We ask at which biaxial strain in the (100) plane the in-plane stress of As2Se3 (C2/m) reaches -2.212 GPa, within 0.200 GPa, and answer with PBE+D3(BJ) calculations in the unnamed plane-wave code. The answer has to come from a fixed set of settings, because runs are possible only at -2, -1, +1 and +2 %.

We start with -1 % and obtain -1.074 GPa. The value so far is too high. Since more stretching needs more tensile stress, we move to -2 %, which gives -2.220 GPa. This result meets the target within the tolerance, and the search ends. Between the runs, an interpolation places exactly -2.212 GPa at about -1.99 %.